Find the strain along [001] under uniaxial stress that brings the density of Sc4CoIr7 (C2/m) to 13.711 g/cm³ within 0.007 g/cm³. Calculations use PBEsol in the unnamed code. The available settings are 0, +0.8, +1.6 and +2.4 %. Runs cannot be performed anywhere else.

At 0 % the result is 13.764 g/cm³.

So far the result is too high, and stretching a crystal usually lowers its density. This points to +0.8 %, where we obtain 13.716 g/cm³.

This falls within the tolerance, which ends the search.